### Search among crystals of four elements for a target mean nearest-neighbour distance

Among 11 crystals of four elements, the one with a mean nearest-neighbour distance of 2.4769 Å, within 0.0300 Å, is sought. The mean nearest-neighbour distance is calculated with PBEsol in VASP for one candidate at a time. For all candidates, the mean atomic mass is available in advance, as listed below.

```
candidate    structure  mean atomic mass (u)
Y2GaIn3N6           Cm                 56.34
ZrHf3Pb4O12       I4mm                 82.37
PbSbAsO6         P-31c                 55.54
NiPdTe2Se2        P2/m                 96.38
Al6Sb3AsP2        P31m                 55.34
CaCuSnO4          I4mm                 40.90
ZrNbSn2O6          R3m                 51.75
LiGaHg2Te4         I-4                123.53
ZrHfTaN3          Imm2                 82.11
La4B2N2O3           Cm                 59.39
Ta4V6SiPb        P-3m1                105.39
```

Earlier results for crystals of four elements show that those with a higher mean atomic mass mostly have a larger mean nearest-neighbour distance. This is used to guide the choice of candidates.

For LiGaHg2Te4, the first candidate, the calculated mean nearest-neighbour distance is 2.6862 Å. A lower mean atomic mass is sought in the next candidate because the last result lies above the target. This leads to Ta4V6SiPb, with 105.39 u, which gives 2.5868 Å. Drawing a straight line through the last two points, the target should sit near a mean atomic mass of 85.33 u. ZrHf3Pb4O12 is nearest among those left, with 82.37 u, and comes out at 2.1297 Å. From the last two results, a linear estimate points to a mean atomic mass of roughly 99.86 u. Among those left, NiPdTe2Se2 is closest with 96.38 u. It returns 2.4672 Å. With this result inside the tolerance, the crystal is identified as the one sought, after four runs.